# Finding the shear strain between [110] and [001] that gives Al2GaInN4 (P-42m) a wanted minimum direct gap

Calculations with HSE06@PBE in GPAW 26.7.0 are used to determine the shear strain between [110] and [001] at which the minimum direct gap of Al2GaInN4 (P-42m) comes to 3.06 eV, within a tolerance of 0.01 eV. The structures used here were not relaxed with the same method but had been relaxed beforehand with PBEsol. Runs can be made at 0, +2.25, +4.5 and +6.75 %, but not at values in between or beyond these.

The search opens with a run at +2.25 %, and the result is 3.10 eV. This is too high, and a single run does not tell us which way to move, so a second run is made at +6.75 %. It gives 2.98 eV. Drawing a straight line through the two latest results, we expect the target near +3.8 %. We therefore run at +4.5 %, the closest setting available, and obtain 3.06 eV. Since this is within the tolerance, no further runs are needed, and the search ends after three runs.

The following table brings together all of these runs and keeps them in the order in which they were made.

| strain (%) | minimum direct gap (eV) |
|---|---|
| 2.25 | 3.10 |
| 6.75 | 2.98 |
| 4.5 | 3.06 |